# Finding a crystal with a chosen minimum direct gap among crystals that contain zinc

The task is to find a crystal with a minimum direct gap of 0.707 eV among 12 crystals that contain zinc. A result within 0.090 eV counts. We run PBEsol in SIESTA 5.4.2, one candidate at a time. All structures had already been relaxed with PBE. The calculations here used those structures. To guide the choice, we use the mean atomic mass. It is known for all candidates, as listed below.

```
candidate	structure	mean atomic mass (u)
Mg5Zn2O7	C2/m	26.02
ZnAlInO4	R3m	38.74
ZnAl4CdO8	F-43m	29.55
Mg2Zn3SeS4	R3m	45.20
Sc2Zn2CdO6	R3m	39.01
ZnSnAsP	I2_12_12_1	72.50
Zn4SiGe3N8	P1	38.72
MgZn4Te4Se	Imm2	87.52
Zn7HgSe4S4	Pm	68.90
ZnCdSeS	P3m1	72.21
Zn5CdO6	Pmm2	44.61
MgZnO2	R3m	30.42
```

Here a rule from crystals that contain zinc helps. As the mean atomic mass goes up, the minimum direct gap mostly goes down in these crystals. We choose accordingly.

We start with ZnAlInO4. The result is 1.799 eV. Too high, so the next pick has a higher mean atomic mass. That is Zn7HgSe4S4, at 68.90 u, and it comes out at 1.125 eV. Above the target, so the next candidate should have a higher mean atomic mass. ZnSnAsP, at 72.50 u, gives 0.203 eV. To bring the value up, the next candidate has a lower mean atomic mass: ZnCdSeS (72.21 u). The result is 0.653 eV. That is our crystal. In total we made four runs.